Finding a target elastic constant C44 among crystals of the CsCl type

Candidates come from a set of 11 crystals of the CsCl type, and PBE calculations in VASP give the elastic constant C44 of each in turn until one reaches 52.8 GPa, within 3.0 GPa.

From earlier calculations, the volume per atom of every candidate is already known:

| candidate | volume per atom (Å³) |
|---|---|
| CaHg | 27.5 |
| MgAu | 18.0 |
| GaNi | 12.4 |
| HfMn | 15.9 |
| KI | 41.0 |
| TaW | 17.1 |
| FeRu | 12.9 |
| CsI | 50.9 |
| FePt | 14.3 |
| LiCu | 12.9 |
| ScRu | 16.6 |

The choice follows a trend in earlier results for crystals of the CsCl type: where the volume per atom is larger, the elastic constant C44 is mostly lower.

The search begins with CsI. Its elastic constant C44 comes out at 4.0 GPa.

This is too low, so the next candidate has a smaller volume per atom: KI, at 41.0 Å³. It gives 2.3 GPa.

The result for KI increases the distance to the target, against expectation from its volume per atom. The search proceeds with other candidates. To bring the result up toward the target, we choose a smaller volume per atom: MgAu with 18.0 Å³, giving 50.0 GPa.

This crystal matches the target of 52.8 GPa, so no further candidate is needed.